### Band gap of GaN (zinc blende) as a function of thickness of a film with (110) faces

Target: a band gap of 1.605 eV for GaN (zinc blende), within 0.010 eV. Variable: thickness of a film with (110) faces. Method: WC in SIESTA 5.4.2. The crystal structures were relaxed beforehand with a different method, PBEsol. Runs can be made only at 4.9, 8.1, 11.3 and 14.6 Å. Settings in between cannot be run.

At 14.6 Å, the first run gives 1.633 eV.

A value that is too high at an end setting leaves one direction open. The search takes that direction. 8.1 Å gives 1.600 eV. The tolerance is met. The search stops here.